### Screening crystals of three elements by maximum zone-centre phonon frequency without LO shift

One at a time, candidates from 12 crystals of three elements are calculated with PET-OMat-S in UPET until one shows a maximum zone-centre phonon frequency without LO shift of 270 cm⁻¹, within 10 cm⁻¹. The following table gives the known mean atomic mass of every candidate.

```
candidate         mean atomic mass (u)
Al5Cu4Rh3 (Cmm2)                    58
YHf2Nb (Pmm2)                      135
Hf6Ga2W (P-62m)                    155
TiAl2Rh (Pmc2_1)                    51
K4AgCl5 (Immm)                      44
V4Pd5Pt3 (C2)                      110
FeCoC4 (R-3m)                       27
GaIn3Sb4 (Amm2)                    113
TaNb2P3 (Cm)                        77
TaWS8 (P422)                        62
TaCu3Se4 (P-43m)                    86
TaNb5P6 (R3)                        69
```

Earlier results for crystals of three elements show that those with a higher mean atomic mass mostly have a lower maximum zone-centre phonon frequency without LO shift. This relation guides the choice among the candidates. For TaWS8, the first candidate, the calculated maximum zone-centre phonon frequency without LO shift is 353 cm⁻¹. The result is too high. The next candidate therefore has a higher mean atomic mass: TaCu3Se4, at 86 u, which gives 268 cm⁻¹. This crystal is therefore the one sought, and the search ends.